This run series determines the biaxial strain in the (001) plane at which the volume per atom of PtS (P4_2/mmc) reaches 18.384 Å³, within 0.030 Å³. Each run is an rSCAN calculation in VASP. Calculations are restricted to the settings -1.5, -0.75, 0, +0.75 and +1.5 %.

The starting setting is +1.5 %. The calculated value there is 18.994 Å³.
The current value is too high. It is known that stretching a crystal usually gives it more volume. The search therefore moves to +0.75 %, which gives 18.823 Å³.
The last two results define a straight line. This line meets the target at about −1.18 %. The next run uses the nearest setting, −1.5 %, and gives 18.320 Å³.
The results at −1.5 % and +0.75 % bracket the target. The next run therefore uses 0 %, which lies between them. It gives 18.655 Å³.
The target lies between the results at −1.5 % and 0 %. The next run is at −0.75 %, between these two settings. It gives 18.486 Å³.
For −1.5 % and −0.75 %, the two results lie on opposite sides of 18.384 Å³. These settings are neighbours, so no setting in between can be tried. Neither result is within the tolerance. The closer one is 18.320 Å³, from −1.5 %. Linear interpolation gives an estimate of about −1.21 %.